Using HSE06@PBE in GPAW, we search for the biaxial strain in the (0001) plane at which the minimum direct gap of WSeS (P6_3mc) lies within 0.02 eV of 1.85 eV. The crystal structures used here had been relaxed beforehand with another method, r2SCAN+D3(BJ). Runs are available only at -1, 0, +1 and +2 %, and no intermediate settings may be used.

The first run, at 0 %, gives 2.14 eV.
Because the value is too high and one point fixes no direction, we take a second point at +2 %, where we find 1.86 eV.
The result lies within the tolerance, and the search for 1.85 eV is complete after two runs.